# Tuning the volume per atom of LaNi2Sn2 (I4/mmm) by pressure

The aim is to find the pressure that brings the volume per atom of LaNi2Sn2 (I4/mmm) to 18.4 Å³, to within 0.1 Å³. Calculations use LDA in CP2K 2026.2. Runs can only be done at 0, 2, 4 and 8 GPa.

A first run at 0 GPa returns 19.7 Å³.

So far the result is too high. Given that pressure lowers the volume per atom, 2 GPa is the natural next step, and it gives 19.3 Å³.

Drawing a straight line through the last two points puts the target near 6.5 GPa. We run the closest available setting, 8 GPa, and get 18.4 Å³.

This lies within the tolerance of the target, so the search ends after three runs.